Using VASP at the r2SCAN level, we search for the thickness of a film with (10-10) faces at which AlN (wurtzite) attains an electron affinity of 2.68 eV, to within 0.01 eV. The crystal structures had previously been relaxed with PBE. No settings other than 8.1, 10.8, 13.5 and 16.3 Å were included in the calculations.

At 16.3 Å, the first run returns 2.64 eV. Because the first run, performed at the limiting setting, fell short of the target, the search is confined to one side, and 10.8 Å is evaluated next, yielding 2.74 eV.

Since the target falls between the values obtained at 10.8 Å and 16.3 Å, an intermediate setting, 13.5 Å, is chosen next. It gives 2.68 eV. This value meets the target within the tolerance, and no further calculations are required.

A chronological summary of all runs discussed above is provided in the table that follows.

```
thickness (Å),electron affinity (eV)
16.3,2.64
10.8,2.74
13.5,2.68
```